Which of the 11 crystals that contain vanadium has an elastic constant C11 of 258 GPa, within 10 GPa, is found by calculating candidates in turn with r2SCAN in the unnamed code. From earlier calculations, the formation energy of every candidate is known. The values are:

```
candidate          formation energy (eV/atom)
Ta2VWC2 (P3m1)                         -0.522
VMo3N4 (P-6m2)                         -0.651
TaV2N3 (R32)                           -1.329
V7Cu (I4/mmm)                           0.040
V2FeMo (Heusler)                       -0.043
TaVMoC2 (R3m)                          -0.472
HfVB2 (P4/mmm)                         -0.340
Ti2VCN2 (I4/mmm)                       -1.487
VN (WC type)                           -1.356
V2W (cubic Laves)                      -0.053
TaVN (P3m1)                            -0.938
```

Within crystals that contain vanadium, earlier results show that candidates with a higher formation energy mostly have a lower elastic constant C11. The next candidate is chosen accordingly.

TaVN is calculated first and gives 480 GPa.

Since the value exceeds the target, we move to a higher formation energy and take V2FeMo, whose formation energy is -0.043 eV/atom. The result is 476 GPa.

The value is above the target. The next candidate, V7Cu, has a higher formation energy of 0.040 eV/atom and yields 260 GPa.

This crystal meets the target 258 GPa within the tolerance, so it is the one sought. The search ends after three runs.